## Which pressure gives W3MoSe8 (P-6m2) the lattice parameter a we want?

The task is to find the pressure at which W3MoSe8 (P-6m2) has a lattice parameter a of 3.273 Å, within 0.005 Å, using GFN1-xTB calculations in tblite. Here the choice is restricted: a run can be set up at 0, 2, 4 and 8 GPa, but nowhere else.

The search opens at 0 GPa, with a result of 3.300 Å.

The result so far is too high, and physics points the way: pressure usually shortens the lattice parameters. Moving accordingly to 4 GPa gives 3.246 Å.

A straight line through the last two runs reaches the target at about 2.0 GPa. The nearest available setting is 2 GPa, which gives 3.272 Å.

That meets the target within the tolerance, so no further runs are needed.